# Biaxial strain in the (001) plane as a control on the electronic permittivity of Al3InN4 (Pm)

The aim is to find the biaxial strain in the (001) plane at which Al3InN4 (Pm) attains an electronic permittivity of 5.305, to within 0.008. Calculations with PBEsol in VASP provide the answer. Runs are available at 0, +1, +2 and +3 % and at no other settings.

We begin at 0 % and obtain 5.262. With the first run at the edge of the range and its value too low, every remaining candidate lies on one side. The search turns to +2 % and obtains 5.363. From the last two runs, a linear estimate gives about +0.9 %. The nearest setting we can use is +1 %, which yields 5.307. This is within the tolerance of the target value, so the search ends.